I searched for the pressure at which the lattice parameter c of WSe2 (P6_3/mmc) is 12.04 Å, give or take 0.02 Å, using PET-OMAD-S+D3(BJ) in UPET. Keep in mind that the calculations can only be done at 0, 1.5, 3 and 6 GPa.

The run at 0 GPa came first, with 12.46 Å. With the current value too high, and given that pressure usually shortens the lattice parameters, the sensible next step was 3 GPa. It produced 12.20 Å. A linear estimate from the last two runs gives about 4.8 GPa. Running at 6 GPa, the nearest setting available, gave 12.03 Å. With that, the target of 12.04 Å is met within the tolerance, and the search is done.

In case it helps, the table below has each of these runs, in the order they were made.

| pressure (GPa) | c (Å) |
|---|---|
| 0 | 12.46 |
| 3 | 12.20 |
| 6 | 12.03 |